Using MACE-MPA-0 in MACE, we calculate the maximum zone-centre phonon frequency without LO shift of 14 crystals of space group Pm one at a time until one comes to 371.23 cm⁻¹, within 10.00 cm⁻¹. The table below lists the known mean atomic mass of each candidate.

| candidate | mean atomic mass (u) |
|---|---|
| CoPd2PtGe4 | 95 |
| Cd4Te2SeS | 102 |
| Co2NiIrGe4 | 82 |
| NbMo2CN2 | 54 |
| MgCdCu2O4 | 41 |
| NiCuAg4Sn2 | 99 |
| HfTi2IrSi4 | 72 |
| PdPt3Si3Ge | 106 |
| TiCoPt2Si4 | 76 |
| YScInN3 | 48 |
| NiPtIr2Si4 | 94 |
| Pd4Si3Ge | 73 |
| TiNb2WO8 | 45 |
| Ti5Ni4Pt4Ge3 | 92 |

For crystals of space group Pm, earlier results suggest that the maximum zone-centre phonon frequency without LO shift is mostly lower where the mean atomic mass is higher. We let this guide the search. The first candidate is TiNb2WO8, and its maximum zone-centre phonon frequency without LO shift comes out as 549.53 cm⁻¹. That is too high, so next comes a crystal with a higher mean atomic mass: TiCoPt2Si4, whose mean atomic mass is 76 u. It gives 392.00 cm⁻¹. Going by a linear estimate through the last two results, the target lies at a mean atomic mass near 80 u. Among the remaining crystals, Co2NiIrGe4 is closest with 82 u, and it gives 255.26 cm⁻¹. No untried candidate has a mean atomic mass between 76 u and 82 u, which is where the results so far and the search rule place the wanted crystal. The search therefore closes here, after three runs, with TiCoPt2Si4's 392.00 cm⁻¹ as the closest result.